# Point defects in crystals that contain selenium screened for a target maximum gap near the Fermi level

We search 16 point defects in crystals that contain selenium for a maximum gap near the Fermi level of 0.56 eV, within 0.02 eV. Each candidate needs its own calculation. These use LDA in SIESTA. For each candidate, the distance to the site's neighbours is already known from previous calculations. The table collects them.

| candidate | crystal structure | defect | mean distance to neighbours (Å) |
|---|---|---|---|
| Zn3HgSe2S2 | Amm2 | 12.5% Sb | 2.5813 |
| Cd4PbSe5 | Imm2 | 12.5% Al | 2.4041 |
| W4Te3Se5 | Cm | 10% P | 2.3796 |
| ReSeS | P-1 | 25% Cl | 2.5588 |
| GeSb2Se4 | R3m | As-doped, cell of 28 atoms | 2.9108 |
| WMoSe2S2 | P-6m2 | Nb-doped, cell of 24 atoms | 2.4369 |
| Cd5Se2S3 | R3m | 11.1% Cl | 2.7310 |
| W3MoTe4Se4 | Pmm2 | Bi-doped, cell of 24 atoms | 2.8647 |
| W4Se5S3 | Pm | 12.5% Ta | 2.4868 |
| Cd2SeS | P3m1 | Hg-doped, −2.4% biaxial strain in the (0001) plane, cell of 36 atoms | 2.5782 |
| MgPbSeS | R3m | 25% Cl | 2.9148 |
| Zn3TeSeS | P3m1 | P-doped, cell of 24 atoms | 2.2640 |
| Pb5Se2S3 | R-3m | 20% Ag | 2.6983 |
| Sc2GeSb2Se7 | P-3m1 | 4.76% I | 3.1680 |
| W2Te3Se | P3m1 | I-doped, cell of 24 atoms | 2.7681 |
| Mg3ZnCd2Se6 | Cm | 8.33% P | 2.4671 |

Earlier data on point defects in crystals that contain selenium help here. In these, the maximum gap near the Fermi level is mostly smaller where the distance to the site's neighbours is larger. This tells us which candidate to try.

The first calculation is for I-doped W2Te3Se. It gives 0.40 eV.

Too low. We move to a smaller distance to the site's neighbours and choose Hg-doped Cd2SeS (2.5782 Å). The result is 0.69 eV.

By a straight line through the last two results, we need a distance to the site's neighbours of about 2.6633 Å. Pb5Se2S3 with 20% Ag has 2.6983 Å, the nearest value left. Its result is 0.43 eV.

A straight line through the last two results puts the target at a distance to the site's neighbours of about 2.6382 Å. Of the remaining candidates, Zn3HgSe2S2 with 12.5% Sb comes nearest, with 2.5813 Å. It gives 0.58 eV.

The value agrees with 0.56 eV within the tolerance. So this crystal is the one we wanted.